Calculations with r2SCAN, run in the unnamed code, are used to find the pressure that gives Hg2BiBr (R-3m) a lattice parameter a of 4.2995 Å within 0.0100 Å. Only the settings 0, 2, 4 and 6 GPa are available for runs.

At 0 GPa, the first calculation yields 4.3963 Å. As pressure usually shortens the lattice parameters, and the present result is too high, the setting 2 GPa lies on the appropriate side. Its run gives 4.3036 Å. This agrees with the target of 4.2995 Å within the tolerance. The search stops.